For MnAl (CsCl type), the strain along [111] under uniaxial stress is varied until the uniaxial stress is -0.87 GPa within 0.20 GPa. Each run is a CHGNet 0.3.0 calculation in the chgnet package. Calculations are available at -1.5, -0.75, +0.75 and +1.5 % and at no other settings.

Starting at +1.5 %: 1.58 GPa.

Current result too high, and more stretching needs more tensile stress, so the search moves to -0.75 %. Result: -0.79 GPa. Close enough to -0.87 GPa, and the search stops here.